# Target shear modulus in crystals that contain indium

Which of 10 crystals that contain indium has a shear modulus of 14.90 GPa, within 2.00 GPa? The shear modulus is calculated with PET-OMAD-S in UPET, one candidate at a time. Earlier calculations give the mean nearest-neighbour distance for each candidate. The values are listed below.

| candidate | mean nearest-neighbour distance (Å) |
|---|---|
| YAlIn2N4 (I4/mmm) | 2.14 |
| GaIn4Sb4P (Imm2) | 2.66 |
| In6SbP5 (Cm) | 2.57 |
| InB2Sb3 (P3m1) | 2.39 |
| Sc2AlGaIn2N6 (Cm) | 1.99 |
| In2Au (antifluorite) | 2.83 |
| In2AsP (Imm2) | 2.74 |
| Al3Ga2InAs4P2 (P1) | 2.42 |
| ScAl2InN4 (P3m1) | 1.96 |
| AlGaInAs3 (P1) | 2.48 |

We rely on a trend seen in crystals that contain indium. There, the shear modulus is mostly lower when the mean nearest-neighbour distance is larger. The trend applies only to crystals that contain indium.

In6SbP5 is calculated first and gives 27.44 GPa. This is too high. The next candidate should have a larger mean nearest-neighbour distance. In2AsP, at 2.74 Å, gives 31.01 GPa. In2AsP does not follow the rule of thumb. Its result lies further from the target. The mean nearest-neighbour distance is clearly not the only factor, and the search goes on. Since the result is too high, the next choice is In2Au, with a larger mean nearest-neighbour distance of 2.83 Å. The calculation gives 15.23 GPa. Its result meets the target of 14.90 GPa. This crystal is the answer.